Using LDA in SIESTA, we seek the biaxial strain in the (001) plane for which the maximum atomic spin moment of AlCoNi (Cm) comes to 0.41 μB, allowing a tolerance of 0.01 μB. Before these calculations, the structures had been relaxed with PBE. Because the runs could be performed only at -2, -1, 0, +1 and +2 %, the search for the wanted value is restricted to these settings.

At 0 %, the initial run gives 0.34 μB. That value falls short of the target, but one run alone does not tell which way to move, so we add a run at −2 %, which gives 0.28 μB. A linear estimate from the last two runs points to about +2.3 %, so we run at +2 %, the closest available setting, and obtain 0.46 μB. Drawing a straight line through the last two results places the target near +0.9 %. The run at +1 %, the nearest possible setting, gives 0.41 μB. This lies within the tolerance, so the search ends here.